## Target band gap for Li3Sb (P6_3/mmc): search over pressure

At which pressure does the band gap of Li3Sb (P6_3/mmc) reach 0.36 eV, within 0.01 eV? We answer this with PBE calculations in GPAW. The available runs cover 0, 1.5, 3 and 4.5 GPa and no other settings.

The search begins at 0 GPa, which gives 0.51 eV. Run one was made at the edge of the available settings. Its value was too high, which leaves settings on one side only. Setting 1.5 GPa comes next and gives 0.43 eV. Drawing a straight line through the last two points gives about 2.8 GPa. The nearest setting we can use, 3 GPa, yields 0.35 eV. With this, the target is met and the search is complete.